We searched 14 crystals of space group R-3m for a band gap of 4.32 eV within 0.10 eV, calculating one candidate at a time with HSE06@PBE in GPAW. All crystal structures had been relaxed with PBEsol before these calculations. Listed below is the mean atomic mass of each candidate, already known:

\begin{tabular}{lr}
\hline
candidate & mean atomic mass (u) \\
\hline
CsBiS2 & 101.5 \\
NaLi3Nb4N8 & 33.0 \\
NaLaSe2 & 80.0 \\
MgZnO2 & 30.4 \\
Rb3Au3Sb2 & 136.4 \\
K4BeSb2 & 58.4 \\
Sr2HN & 47.6 \\
Ca2Ga2HgO6 & 46.9 \\
Cs4HfSnCl12 & 69.7 \\
BaCaC2O6 & 29.7 \\
NaSbSe2 & 75.7 \\
Ca2AsCl & 47.6 \\
YAgF4 & 45.5 \\
Ca2AsBr & 58.7 \\
\hline
\end{tabular}

Earlier results for crystals of space group R-3m show that those with a higher mean atomic mass mostly have a smaller band gap, which guides the choice.

1. We start with K4BeSb2, which gives 1.68 eV.
2. Since the value is too low, we pick BaCaC2O6 with its lower mean atomic mass (29.7 u) and obtain 6.11 eV.
3. A straight line through the last two results puts the target at a mean atomic mass of about 41.3 u. Closest among those left is YAgF4 (45.5 u), which gives 4.28 eV.

The result is within tolerance, so this is the crystal sought, and the search ends after three runs.